This memo tracks a search on Ba3Ti2SnO9 (Cmmm). The strain along [100] under uniaxial stress is varied until the minimum direct gap is 2.382 eV within 0.005 eV. All runs use PBE in the unnamed plane-wave code. Results can be obtained only for -2.4, -1.2, 0, +1.2 and +2.4 %.

Run 1 at +1.2 % gives 2.334 eV. The result falls short. A second setting is needed to see the slope. At -1.2 % we get 2.382 eV. This falls within the tolerance, and the search is done.